The question is at which pressure the band gap of B2PN (Amm2) comes to 1.04 eV, within 0.01 eV. It is settled by r2SCAN+D3(BJ) calculations run in VASP. We can run at 0, 1, 2 and 3 GPa, nothing in between.

The first run, at 1 GPa, gives 1.11 eV. The value is above the target. A single run says nothing about direction, so 3 GPa is tried as well and gives 0.98 eV. A linear estimate from the last two runs points to about 2.1 GPa. The closest available setting, 2 GPa, gives 1.04 eV. Close enough to 1.04 eV, and the search stops here.